We look for the strain along [11-20] under uniaxial stress that gives K2PtC2 (P-3m1) a volume per atom of 24.77 Å³, within 0.03 Å³. Each run is a PBE calculation in the unnamed plane-wave code. Runs were possible at a fixed set of settings only. These were 0, +1, +2 and +3 %.

The first run is at 0 %. It gives 24.58 Å³. The search tries +1 % next and gets 24.70 Å³. The reason for this choice is simple. The value was too low, and stretching a crystal usually gives it more volume. A straight line through the last two runs hits the target at about +1.6 %. The nearest available setting is +2 %. It gives 24.83 Å³. So the search stops here. The results for +1 % and +2 %, which are neighbours, enclose 24.77 Å³. Still, neither is within the tolerance. The closer result belongs to +2 %: 24.83 Å³. A straight line between the two would meet the target at about +1.5 %.